Calculations with PBE, run in the unnamed code, are used to find the strain along [100] under uniaxial stress that brings the transverse strain of TiSi (Cmmm) to 0.469 %, allowing 0.090 % either way. Any answer has to come from a short list, since runs are available at -2, -1, +1 and +2 % and nowhere in between.

The first run, at -2 %, gives 0.863 %. Because a crystal that is stretched in one direction usually shrinks across it, a value that is too high points towards +1 %. Running that setting yields -0.441 %. If the last two results are joined by a straight line, the target lies at about -1.1 %. The nearest setting available, -1 %, gives 0.445 %. The result is within the tolerance, so the search finishes after three runs.

Below, the runs are listed one by one, in the same order as they were performed.

\begin{tabular}{lr}
\hline
strain (\%) & transverse strain (\%) \\
\hline
-2 & 0.863 \\
1 & -0.441 \\
-1 & 0.445 \\
\hline
\end{tabular}